Matching a set elastic constant C44 within crystals that contain oxygen

Using PBEsol in VASP 6.6.1, the elastic constant C44 is calculated candidate by candidate until one of the 14 crystals that contain oxygen comes within 5.00 GPa of 56.25 GPa. Listed below is the volume per atom of the candidates, as found in earlier calculations.

```
candidate,structure,volume per atom (Å³)
MgCdSn2O6,R3,12.13
LaCeO3,P3m1,15.43
La2ZrPbO6,R-3,16.12
ScGa2BiO6,R3,11.34
AlBiO3,R3c,11.00
Sr2ZrPdO6,Fm-3m,12.84
Rb2Li2Br2O,I4/mmm,23.53
Sc2InCuO4,P-6m2,13.44
CsNaI2O8,R-3m,18.37
AlGa3O6,R3,9.43
LaScIn2O6,P-6m2,14.60
HfGeO4,I-4m2,12.24
Sr2TiMnO6,Fm-3m,11.26
ZrHfO4,R-3m,10.69
```

Earlier results for crystals that contain oxygen show that those with a larger volume per atom mostly have a lower elastic constant C44. This guides the choice of candidates.

1. First in line is Sc2InCuO4, with an elastic constant C44 of 25.87 GPa.
2. Too low. The search turns to AlBiO3, whose volume per atom of 11.00 Å³ is smaller, and finds 71.80 GPa.
3. A linear estimate from the last two results gives a volume per atom of about 11.83 Å³. With 12.13 Å³, MgCdSn2O6 is the closest of the remaining crystals, and it yields 48.90 GPa.
4. The last two results, joined by a straight line, point to a volume per atom near 11.77 Å³. Next is ScGa2BiO6, whose volume per atom of 11.34 Å³ is the closest remaining. The result is 59.34 GPa.

Here the search is complete. This is the crystal that matches 56.25 GPa.